Finding a target linear thermal expansion coefficient at 300 K among crystals of space group P-3m1 that contain gold

Among 9 crystals of space group P-3m1 that contain gold, one with a linear thermal expansion coefficient at 300 K of 13.8 ×10⁻⁶/K, within 0.6 ×10⁻⁶/K, is sought. Calculations use PET-OMAD-S in UPET, for one candidate at a time.

The formation energy of each candidate is known from earlier calculations. The values are listed below.

| candidate | formation energy (eV/atom) |
|---|---|
| KAu3Se2 | -0.34 |
| Y3Cu2Au | -0.44 |
| Sc3AuRh2 | -0.90 |
| Sc3Au2Pt | -0.95 |
| CsAu3Se2 | -0.39 |
| Sc3Au2Rh | -0.85 |
| InAg2Au | 0.02 |
| InAuPd2 | -0.22 |
| Y3CuAu2 | -0.65 |

Earlier results for crystals of space group P-3m1 that contain gold show that those with a higher formation energy mostly have a larger linear thermal expansion coefficient at 300 K. This guides the choice of candidate.

First comes Sc3AuRh2. Its result is 12.7 ×10⁻⁶/K. The result is too low. We turn to a higher formation energy and choose Sc3Au2Rh (-0.85 eV/atom). It yields 11.8 ×10⁻⁶/K. Sc3Au2Rh does not follow the rule of thumb. Its result is further from the target. Other factors besides the formation energy must matter. We go on. Since the result is too low, Y3CuAu2 comes next. Its formation energy of -0.65 eV/atom is higher. The calculation gives 13.6 ×10⁻⁶/K. This is the crystal that was sought.